# Volume per atom of ZrTiPb2O6 (Pmm2) as a function of biaxial strain in the (001) plane

The aim was to find the biaxial strain in the (001) plane for which the volume per atom of ZrTiPb2O6 (Pmm2) equals 13.62 Å³ within 0.01 Å³. All runs used PBEsol in the unnamed code. Calculations are available only at the following settings: -1, -0.5, 0, +0.5 and +1 %.

The first setting, 0 %, gives a value of 13.59 Å³. It is known that stretching a crystal usually gives it more volume. As the value so far was too low, the search moved to +1 %, where the result was 13.66 Å³. A straight line through the last two runs reaches the target at about +0.43 %. The nearest available setting, +0.5 %, gives 13.62 Å³. With the target of 13.62 Å³ reproduced within the tolerance, the search is complete.